## Biaxial strain in the (0001) plane as a control on the density of WMoSe2S2 (P-6m2)

Calculations with r2SCAN+rVV10 in VASP are used to determine the biaxial strain in the (0001) plane at which WMoSe2S2 (P-6m2) has a density of 7.029 g/cm³, to within 0.030 g/cm³. It should be kept in mind that the calculations were restricted to -3, -1.5, 0, +1.5 and +3 %.

The first run, at 0 %, gives 7.190 g/cm³. The current value is too high, and the physics offers a clear guide here: stretching a crystal usually lowers its density. Following this, the search turns to +3 %, where the value is 6.866 g/cm³.

A straight line through the last two runs reaches the target at about +1.5 %. The nearest available setting is +1.5 %, which gives 7.026 g/cm³. The value falls within the tolerance, and the search stops here, having used three runs.